The goal is to find the share of Ni replaced by Zn that gives MnNi6Pd (P4/mmm) a lattice parameter c of 7.00 Å, within 0.01 Å. Calculations with PBEsol in VASP 6.6.1 are used for this. The set of possible settings is 0, 4.17, 8.33 and 16.67 %, and no others can be run.

The first run, at 4.17 %, gives 7.08 Å. The result is above the target. With only one run, the direction is not yet known. A second run at 8.33 % gives 7.06 Å. A linear estimate from the last two runs puts the target near 20.8 %. The closest setting I can use is 16.67 %. The result there is 7.00 Å. This is within the tolerance. The search is complete.

Here are all the runs in the order they were carried out.

\begin{tabular}{lr}
\hline
share replaced (\%) & c (Å) \\
\hline
4.17 & 7.08 \\
8.33 & 7.06 \\
16.67 & 7.00 \\
\hline
\end{tabular}